# Films with (10-10) faces: selection by surface energy

Task: find which of 15 films with (10-10) faces has a surface energy of 0.57 J/m², within 0.10 J/m². The surface energy is calculated for one candidate at a time with PBEsol in VASP 6.6.1.

For each candidate, the mean nearest-neighbour distance from earlier calculations is as follows.

```
candidate        crystal structure    film  mean nearest-neighbour distance (Å)
ZrTaC2(10-10)                 R-3m   5.6 Å                               2.0725
AlAs(10-10)               wurtzite   6.9 Å                               2.4094
YMg2(10-10)               P6_3/mmc  10.4 Å                               3.0906
Mg2Pb(10-10)             CdI2 type   5.9 Å                               2.9743
GaP(10-10)                wurtzite  16.6 Å                               2.3268
ZrV2N3(10-10)                P-3m1   5.2 Å                               1.9013
ZrTi2(10-10)                P6/mmm   4.0 Å                               2.6693
InSb(10-10)               wurtzite  15.9 Å                               2.8031
Al5GaN6(10-10)                P31m  14.1 Å                               1.8647
CdAuSn2(10-10)               P-3m1   7.8 Å                               2.7823
SiC(10-10)               NiAs type   4.9 Å                               1.9679
HfNb2CN2(10-10)              P-3m1   5.5 Å                               2.0302
LiC6(10-10)                 P6/mmm   3.7 Å                               1.4663
WP(10-10)                 wurtzite   5.2 Å                               2.4379
Pb5Sb(10-10)                   R32   6.9 Å                               3.1559
```

For films with (10-10) faces, earlier results link a larger mean nearest-neighbour distance to a mostly lower surface energy. The next candidate is chosen on that basis.

First candidate: GaP(10-10). Calculated surface energy: 0.75 J/m². Too high. Moving to a larger mean nearest-neighbour distance, AlAs(10-10) (2.4094 Å) is calculated and yields 0.70 J/m². The result is too high. WP(10-10), with a larger mean nearest-neighbour distance (2.4379 Å), follows and gives 1.31 J/m². WP(10-10) deviates from the expected trend: its value moved away from the target. Mean nearest-neighbour distance alone does not determine the outcome. Continuing. Since the result is above target, InSb(10-10) is chosen for its larger mean nearest-neighbour distance of 2.8031 Å. It gives 0.39 J/m². A straight line through the two latest points meets the target near a mean nearest-neighbour distance of 2.7316 Å, so CdAuSn2(10-10) (2.7823 Å) is chosen. Result: 0.59 J/m². The value agrees with 0.57 J/m² within tolerance, which identifies this crystal as the one being searched for.